The target is a formation energy of -0.686 eV/atom, within 0.100 eV/atom. There are 9 crystals that contain tantalum to choose from. Each is calculated in turn with PBE in SIESTA.

The mean atomic mass is known for all candidates. It is listed below.

| candidate | structure | mean atomic mass (u) |
|---|---|---|
| TaNbN2 | Pm | 75.5 |
| TaVO4 | P2_1 | 49.3 |
| TiTaW2 | P4mm | 149.1 |
| TaAlCoRu | P4mm | 92.0 |
| Ti5TaC6 | C2/m | 41.0 |
| Ta3Nb | Fm-3m | 158.9 |
| Ta3WO8 | Cmmm | 71.2 |
| Zr3TaSi4 | Pm | 70.9 |
| Ti2TaNbAl8Ni4 | Fmm2 | 51.3 |

For crystals that contain tantalum, earlier results link the mean atomic mass and the formation energy. A higher mean atomic mass mostly means a higher formation energy. The choice of candidates follows this rule. Ta3WO8 is the first candidate. It gives -2.430 eV/atom. Too low. A crystal with a higher mean atomic mass is next. TiTaW2 has 149.1 u and gives -0.014 eV/atom. The value exceeds the target. TaAlCoRu, whose mean atomic mass is lower at 92.0 u, is calculated next. It gives -0.492 eV/atom. Too high. A crystal with a lower mean atomic mass is next. TaNbN2 has 75.5 u and gives -1.355 eV/atom. The screening stops here with no hit. By the guiding rule and the data so far, the mean atomic mass of the wanted crystal should lie between 75.5 u and 92.0 u. Among the untried candidates, none has a mean atomic mass in this window. The closest value came from TaAlCoRu: -0.492 eV/atom.